## Target density of ZrNb2MoO8 (Pmm2): scan over strain along [010] under uniaxial stress

This search looked for the strain along [010] under uniaxial stress at which ZrNb2MoO8 (Pmm2) had a density of 6.813 g/cm³, within 0.009 g/cm³. All runs used PBEsol in VASP 6.6.1. Calculations were possible only at -3, -1.5, 0, +1.5 and +3 %, so the search was restricted to these settings.

We started at 0 %, which gave 6.791 g/cm³.

The result was too low, and it is known that stretching a crystal usually lowers its density. The search therefore moved to -1.5 %, which gave 6.838 g/cm³.

The search ended without a match. Between -1.5 % and 0 %, which are neighbours among the available settings, the result crossed 6.813 g/cm³, yet neither value was close enough. Of the two, 0 % was closer with 6.791 g/cm³. Interpolating linearly gave an estimate of about -0.7 %.